# Looking through crystals of three elements for a given minimum direct gap

Here we search among 15 crystals of three elements for one with a minimum direct gap of 6.2 eV, within 0.2 eV. Each candidate is calculated in turn with r2SCAN in VASP. The calculations start from structures that had already been relaxed with PBEsol.

The mean atomic mass of each candidate is already known and is listed below.

| candidate | mean atomic mass (u) |
|---|---|
| Ta2Te2S9 (Fdd2) | 69.7 |
| MgMnO3 (R-3) | 25.4 |
| Na2LiS3 (Amm2) | 24.8 |
| YAlN2 (C2/m) | 36.0 |
| SiCO4 (I4_1md) | 17.3 |
| CsHF2 (I4/mcm) | 43.0 |
| MgSiO3 (R32) | 20.1 |
| Al5InN6 (P3m1) | 27.8 |
| Ga3SbP2 (Imm2) | 65.5 |
| Zr3GeO8 (Pmm2) | 39.5 |
| WSi3O8 (C2) | 33.0 |
| Al2AsP (R3m) | 40.0 |
| Al3GaSe6 (R3) | 62.4 |
| SrHfO2 (R3m) | 74.5 |
| InAgO2 (P6_3/mmc) | 63.7 |

Among crystals of three elements, a higher mean atomic mass has mostly gone together with a smaller minimum direct gap in earlier results. This helps us decide which candidate to try.

InAgO2 goes first, with a minimum direct gap of 1.5 eV.

The value is too low. MgSiO3 has a lower mean atomic mass, namely 20.1 u, so it comes next, giving 6.2 eV.

This crystal meets the target of 6.2 eV within the tolerance, which ends the search after two runs.